Which of 11 films that contain bromine has a band gap of 2.21 eV, within 0.10 eV? We calculate the band gap for one candidate at a time with PBE in Quantum ESPRESSO. Earlier calculations give the mean nearest-neighbour distance of each candidate, as listed below.

```
candidate	crystal structure	film	mean nearest-neighbour distance (Å)
KScBr4(010)	Cmmm	21.2 Å	2.7565
CuTe2Br(010)	P2_1/c	9.6 Å	2.5060
Nb4PBr(110)	P4mm	9.5 Å	2.5971
Ag2IBr(100)	P4/nmm	4.3 Å	2.7159
CsPbBr3(100)	I4/mcm	16.6 Å	3.0889
BaBrCl(100)	P4/nmm	12.3 Å	3.1089
Na5Br4Cl(100)	I4/mmm	8.4 Å	2.8607
Mg2Zn2BrF7(100)	–	13 Å, Br at the surface	2.0725
Hg2PBr(11-20)	R3m	6.5 Å	2.4711
SrBiBrO2(100)	Cmcm	11.7 Å	2.4205
Sr2CuBr2O2(100)	I4/mmm	6.0 Å	2.5068
```

Earlier results for films that contain bromine show that those with a larger mean nearest-neighbour distance mostly have a larger band gap, which helps guide the choice here.

Starting with Sr2CuBr2O2(100), the calculation gives 0.00 eV. With the result below the target, we try CsPbBr3(100), whose mean nearest-neighbour distance of 3.0889 Å is larger. Its result is 2.26 eV. This is the crystal we were looking for, so the search stops here.